This section determines the uniaxial strain along x at which C (graphite) has a pressure of 6.4 GPa, to within 0.7 GPa, using PBEsol calculations in the unnamed plane-wave code. I could run the calculations only at the following settings: -1.28, -0.93, +1.01 and +5.31 %.

The starting point was +5.31 %, where the value came out as −20.1 GPa. The last result was too low, and because stretching a crystal lowers the pressure in it, the following run used −0.93 %. It returned 4.3 GPa. A linear estimate from the last two results puts the target near −1.47 %. I used the closest available setting, −1.28 %, which gave 6.0 GPa. Since this value lies within the tolerance, no further runs were needed, and the search took three runs in total.